The objective was a density of 11.524 g/cm³ (tolerance 0.020 g/cm³) for Ru3Mo (P-6m2), adjusted through the strain along [11-20] under uniaxial stress. Runs were done in GPAW with PBE. Runs were restricted to -1.5, 0, +1.5 and +3 %.

The search started at +3 %, which gave 11.495 g/cm³. The last result was too low. The next setting, +1.5 %, was chosen on the side indicated by the fact that stretching a crystal usually lowers its density. It gave 11.570 g/cm³. No setting met the tolerance. The target of 11.524 g/cm³ lay between the results for the neighbouring settings +1.5 % and +3 %, but neither result was close enough. The closest was +3 %, with 11.495 g/cm³. Linear interpolation between the two put the target at about +2.4 %.